The mean nearest-neighbour distance of Si5Ge3 (Amm2) as the biaxial strain in the (001) plane is varied

Our question concerns Si5Ge3 (Amm2): what biaxial strain in the (001) plane brings its mean nearest-neighbour distance to 2.4197 Å, give or take 0.0010 Å? To find out, we run CHGNet 0.3.0 calculations in the chgnet package. Keep in mind that runs are available only at 0, +1.5, +3 and +4.5 %, so the answer has to be one of these values.

Our first run is at 0 %, and it comes out at 2.3962 Å. Since the value is too low and stretching a crystal usually moves its atoms apart, there is no need to test settings on the other side. The next run, at +3 %, produces 2.4120 Å. Fitting a straight line through the last two runs, we expect the target at about +4.5 %, so the next run is at +4.5 %, the nearest possible setting. It gives 2.4197 Å. This lies within the tolerance of the target, so the search ends here.